Which of 13 crystals that contain gallium has a band gap of 1.38 eV, within 0.06 eV, is determined by calculating the band gap for one candidate at a time with rev-vdW-DF2 in CP2K. Before these calculations, the structures were relaxed with PBEsol. For every candidate, the mean atomic mass is available in advance, as listed here.

| candidate | structure | mean atomic mass (u) |
|---|---|---|
| Al2GaAs2P | Imm2 | 50.75 |
| Y2Sc2GaN5 | R3m | 40.75 |
| TiGa3 | I4/mmm | 64.26 |
| Ga4Pt | Ccce | 94.79 |
| Nb2GaC | P6_3/mmc | 66.89 |
| GaAlP2 | Pmc2_1 | 39.66 |
| TiGaSb | Fdd2 | 79.78 |
| Al2GaAs3 | Imm2 | 58.08 |
| BaScGa8 | C2/m | 74.01 |
| Ga2In3As2P3 | Imm2 | 72.67 |
| GaInTl2Se4 | I-42m | 113.65 |
| Y2ScAlGa4N8 | C2/m | 40.04 |
| GaIn3N4 | Cm | 58.78 |

The choice is guided by earlier results for crystals that contain gallium, in which a higher mean atomic mass mostly came with a smaller band gap.

The first candidate is TiGaSb, with a calculated band gap of 0.00 eV.

With the result too low, GaAlP2 is calculated next, as its mean atomic mass of 39.66 u is lower. The value obtained is 1.49 eV.

A straight-line estimate through the last two results gives a mean atomic mass of about 42.62 u. The nearest remaining candidate, Y2Sc2GaN5 at 40.75 u, yields 0.38 eV.

A lower mean atomic mass is sought because the last value is too low. The candidate Y2ScAlGa4N8 (40.04 u) is taken and gives 1.34 eV.

The target of 1.38 eV is met, so this is the crystal that was looked for.